# Searching over the pressure for a chosen minimum direct gap of ZnCdTe2 (R3m)

Using PBE in GPAW, I searched for the pressure at which ZnCdTe2 (R3m) has a minimum direct gap of 0.700 eV, within 0.007 eV. The available runs are at 0, 0.5, 1 and 2 GPa, and computing at any other setting was not possible.

Starting at 0 GPa, the result is 0.659 eV.
With the first run at the end of the range already too low, the search could only move one way. Running 1 GPa gave 0.730 eV.
A straight line through the last two runs reaches the target at about 0.58 GPa. The nearest available setting is 0.5 GPa, which gives 0.696 eV.
With that, the target is met within tolerance and no further runs are needed.